The band gap of MgTe (wurtzite) was calculated with Quantum ESPRESSO at the PBEsol level for several values of the pressure, until a value of 2.799 eV was reached within 0.020 eV. The search is limited to the values 0, 1, 2, 3 and 4 GPa, at which calculations can be performed.

The first calculation, performed at 0 GPa, yielded 2.387 eV.

The first run was performed at an end of the range of settings and fell short of the target. The remaining candidates therefore lay on one side only, and the calculation was repeated with 2 GPa, giving 2.608 eV.

A linear estimate from the previous two runs suggests 3.7 GPa. Accordingly, 4 GPa was chosen as the nearest available setting, yielding 2.800 eV.

Agreement within the tolerance was thereby reached after three runs, and the search was ended.